## Mean nearest-neighbour distance of Cs2LiMnC6N6 (Fm-3m) as a function of strain along [110] under uniaxial stress

For Cs2LiMnC6N6 (Fm-3m), the strain along [110] under uniaxial stress is sought at which the mean nearest-neighbour distance equals 1.617 Å, within 0.001 Å. Calculations with SevenNet-0, carried out in SevenNet, provide the answer. Calculations can be performed only at the following settings: -3, -2, -1 and 0 %.

At −3 %, the starting point, the result is 1.613 Å. The next run uses −1 % and gives 1.619 Å. This setting was chosen because the value so far was too low, and stretching a crystal usually moves its atoms apart. A straight line through the last two runs reaches the target at about −1.7 %. The nearest available setting is −2 %, which gives 1.617 Å. The deviation from the target is within the tolerance, and the search ends here.

A complete list of the runs, arranged in the order in which they were made, is given below.

| strain (%) | mean nearest-neighbour distance (Å) |
|---|---|
| −3 | 1.613 |
| −1 | 1.619 |
| −2 | 1.617 |